Among 10 crystals of space group P-3m1, we look for one that reaches a minimum direct gap of 3.681 eV, within 0.100 eV, calculating each candidate with PBEsol in the unnamed code. Earlier calculations give the formation energy of each candidate, as the following table lists.

\begin{tabular}{lr}
\hline
candidate & formation energy (eV/atom) \\
\hline
ZrHf2O6 & -3.4884 \\
Ba3TiSn2O9 & -2.6159 \\
Zr2TiO6 & -3.2581 \\
Y2S3 & -2.0579 \\
K3I2Cl & -1.7378 \\
SiCO4 & -1.4609 \\
Pb3SeS2 & -0.5529 \\
SiGeO4 & -2.1484 \\
CdPb2SeS2 & -0.5292 \\
Y2Se3 & -1.7760 \\
\hline
\end{tabular}

Earlier results for crystals of space group P-3m1 guide the search. In these crystals, the minimum direct gap is mostly smaller when the formation energy is higher.

For SiCO4, the first candidate, the calculated minimum direct gap is 2.048 eV. Since the value is too low, we choose Ba3TiSn2O9, with a lower formation energy of -2.6159 eV/atom. The calculation gives 2.956 eV. Too low, so we pick a crystal with a lower formation energy, namely Zr2TiO6 at -3.2581 eV/atom. It yields 2.083 eV. Against the rule of thumb, Zr2TiO6 takes us further from the target. The formation energy does not decide the outcome alone. A lower formation energy should raise the value, so we try ZrHf2O6 (-3.4884 eV/atom) and find 3.642 eV. So the search ends here, with the crystal it looks for.